We look for the biaxial strain in the (0001) plane that gives MgCd2O3 (P-3m1) a mean nearest-neighbour distance of 2.2713 Å, to within 0.0020 Å. Each run is a MACE-MPA-0 calculation in MACE. The choice of settings is fixed. Calculations can be done at -2, -1, 0, +1 and +2 %, and at no other values.

The first run, at -1 %, gives 2.2622 Å.
Our value is too low. Because stretching a crystal usually moves its atoms apart, the search moves toward 0 %. That run gives 2.2722 Å.
The result matches 2.2713 Å within the tolerance. We stop here.
For exactly 2.2713 Å, interpolation between runs gives about -0.09 %.